## A crystal with the chosen band gap among crystals that contain germanium

Goal: a band gap of 1.7 eV, within 0.2 eV, among 10 crystals that contain germanium. The band gap comes from HSEsol calculations in VASP, one candidate at a time. These calculations start from structures relaxed earlier with r2SCAN.

The mean atomic mass of each candidate is already known and is listed below.

| candidate | mean atomic mass (u) |
|---|---|
| Ge2Sn3C3 (R3m) | 67 |
| Mg2Ge (Pnma) | 40 |
| HfGeO4 (P2_1/c) | 53 |
| Si7Ge (Pm) | 34 |
| MgGeO3 (R-3) | 29 |
| Si5Ge3 (Cmm2) | 45 |
| In2CdGeO6 (P-6m2) | 51 |
| Ge5Sn (P3m1) | 80 |
| AlGeP (P3m1) | 44 |
| TiGeO4 (Cmmm) | 31 |

The choice is guided by earlier results for crystals that contain germanium. In these, crystals with a higher mean atomic mass mostly have a smaller band gap.

Starting with MgGeO3, the band gap is 5.8 eV. Since the value is too high, a higher mean atomic mass is needed. Ge2Sn3C3 has 67 u and gives 0.0 eV. The last two results, on a straight line, call for a mean atomic mass near 56 u. HfGeO4 comes closest with 53 u and gives 4.3 eV. Summary after three runs: the search found no crystal. With 1.7 eV as the target, the search rule and the results in hand place the wanted mean atomic mass between 53 u and 67 u, and no remaining candidate has a value there. The closest result was 0.0 eV, for Ge2Sn3C3.